The search described here concerns the share of Si replaced by Al at which the lattice parameter c of HfTiSi2 (P2_1/m) attains 6.86 Å, allowing a deviation of 0.01 Å. It relies on calculations with PBE, run in VASP. Results can be obtained at 0, 6.25, 12.5 and 25 %, and at no other settings.

At 12.5 %, the first run produces a value of 6.79 Å. The result lies below the target. Since one run alone does not show which way to go, a further calculation follows at 0 %. It yields 6.75 Å.

The value moved away from the target. The direction is therefore reversed, and a run at 25 % produces 6.86 Å. The result is therefore close enough to the target of 6.86 Å, and the search ends after three runs.